Target: mean nearest-neighbour distance of LaYScAlO6 (R3) equal to 2.0157 Å (tolerance 0.0006 Å). Varied: strain along [11-20] under uniaxial stress. Method: r2SCAN, VASP 6.6.1. Calculations are available only at -1.5, -1, -0.5 and 0 %.

The search starts at 0 %, which gives 2.0239 Å. Value so far: too high. Physically, stretching a crystal usually moves its atoms apart. The search therefore moves to -0.5 %, with the result 2.0204 Å. The last two runs, joined by a straight line, give an estimate of -1.17 %. At -1 %, the nearest setting available, the result is 2.0171 Å. The change was in the right direction but short of the target. At -1.5 %, the result is 2.0140 Å. No setting reaches the target. -1.5 % and -1 % are neighbouring settings whose results bracket 2.0157 Å, but neither lies within the tolerance. The closest is -1 %, with 2.0171 Å. Linear interpolation between the two results reaches 2.0157 Å at about -1.23 %.

All runs, in chronological order:

| strain (%) | mean nearest-neighbour distance (Å) |
|---|---|
| 0 | 2.0239 |
| -0.5 | 2.0204 |
| -1 | 2.0171 |
| -1.5 | 2.0140 |